Finding the pressure that gives V2O5 (P2_1/m) the wanted volume per atom

Question: at which pressure does V2O5 (P2_1/m) reach a volume per atom of 10.2 Å³, to within 0.1 Å³? The answer comes from PBEsol calculations run in the unnamed code. We only have calculations at 0, 0.3, 7.5 and 10 GPa, so those are the settings to choose from.

A first calculation at 0 GPa comes out at 12.2 Å³. So far the result is too high. We know that pressure lowers the volume per atom, so the search moves to 0.3 GPa. That run gives 11.8 Å³. The direction was right, the distance not yet. The next run, at 7.5 GPa, gives 10.2 Å³. That counts as a match for the target, and the search ends here after three runs.